### Setting the minimum direct gap of Si7SnC8 (R3m) by varying the biaxial strain in the (0001) plane

Using PBE in Quantum ESPRESSO 7.5, we search for the biaxial strain in the (0001) plane at which the minimum direct gap of Si7SnC8 (R3m) equals 1.99 eV, give or take 0.01 eV. Calculations are available only at -1, -0.5, 0, +0.5 and +1 %, so the answer has to be one of these settings.

At 0 %, the starting point, the result is 2.07 eV.

The result lies above the target, and the direction is not yet known, so we add a run at -1 %. It gives 1.99 eV.

This is within the tolerance, so the search ends here.